**Selection of a crystal with a given effective hole mass from crystals that contain antimony**

The question is which of 15 crystals that contain antimony has an effective hole mass of 2.11 mₑ, within 0.08 mₑ. The effective hole mass is calculated for one candidate at a time with optB88-vdW in CP2K. Values of minimum direct gap, known for each candidate from previous calculations, are summarised in the following table.

```
candidate,structure,minimum direct gap (eV)
GeBiSbTe4,R3m,0.322
Al6BiSb5,P-4m2,0.988
SrPbSbI,R3m,1.368
AlSb,wurtzite,1.058
TaSbCl8,Cmmm,1.380
Al2SbAs,R3m,0.449
BiSbTeSe2,R3m,0.375
Al6SbP5,P3m1,0.507
CsSbP2O8,P-3,2.611
NbSbF8,Cmmm,2.418
SnBiSbTe4,R3m,0.353
GeSb2Te2S2,R3m,0.614
GeBi2Sb2Te7,P3m1,0.360
GaAlSb2,P-4m2,0.298
Ge2Sb2Te5,P-3m1,0.471
```

The candidates were chosen with the help of a trend seen in earlier results for crystals that contain antimony: where the minimum direct gap is larger, the effective hole mass is mostly larger as well. The search is started with Al2SbAs. Its effective hole mass is found to be 0.19 mₑ. Since the value is too low, a larger minimum direct gap is looked for. CsSbP2O8 (2.611 eV) is chosen and gives 2.50 mₑ. The linear estimate from the last two results is a minimum direct gap of about 2.246 eV. The remaining candidate nearest to that is NbSbF8, at 2.418 eV, and it gave 1.98 mₑ. Search outcome: no match. According to the guiding rule and the values computed so far, the wanted crystal should have a minimum direct gap in the range 2.418 eV to 2.611 eV. No candidate left untested falls within this range. The closest value, 1.98 mₑ, was given by NbSbF8.